**Determination of the thickness of a hydrogen-capped film with (11-20) faces at which Si3Ge (P3m1) attains a specified minimum direct gap**

Which thickness of a hydrogen-capped film with (11-20) faces gives Si3Ge (P3m1) a minimum direct gap of 3.15 eV, to a tolerance of 0.08 eV? Runs with PBEsol in VASP settle the question. All structures used here had first been relaxed with LDA. The available runs are limited to the settings 3.8, 5.8, 7.7 and 9.6 Å.

The initial run is made at 9.6 Å and gives 1.58 eV. The search began at the end of the range. That first value was too low. So the remaining settings all lie on one side. Next comes 5.8 Å, which gives 2.33 eV. Since the last step helped but fell short, the setting is taken further, to 3.8 Å, where the result is 3.09 eV. The result meets the target within the tolerance, and the search stops here, after three runs.